There are 10 crystals with the zinc-blende structure. We need one with a static permittivity of 7.8 within 0.3. Each candidate is run separately with PBEsol in Quantum ESPRESSO. Band gap for each candidate, known from earlier calculations:

| candidate | band gap (eV) |
|---|---|
| BN | 4.349 |
| SiC | 1.243 |
| MgSe | 2.519 |
| BeSe | 2.457 |
| LiBr | 4.857 |
| CsCl | 4.484 |
| RbF | 4.857 |
| BaS | 2.675 |
| ScN | 2.367 |
| BAs | 1.083 |

The choice follows a trend seen in earlier results. For crystals with the zinc-blende structure, those with a larger band gap mostly have a lower static permittivity.

BN is calculated first and gives 6.8. The value falls short. A crystal with a smaller band gap should help. BaS, at 2.675 eV, gives 6.6. The result for BaS moved away from the target, against the rule of thumb. The band gap does not decide alone. The search continues. Being too low, the result pointed to a smaller band gap. BeSe (2.457 eV) was calculated next and gave 7.8. That matches the target of 7.8. This is the crystal sought.